The search determines the pressure at which the lattice parameter a of YTaO4 (P-4m2) reaches 3.524 Å to within 0.002 Å, using PBEsol calculations in ABINIT. The runs are restricted to 0, 2.5, 5, 7.5 and 10 GPa.

The first run, at 0 GPa, gives 3.548 Å. The result is too high, and because pressure usually shortens the lattice parameters, the correction points toward 5 GPa. The run there gives 3.525 Å. This is within the tolerance of the target, and the search ends.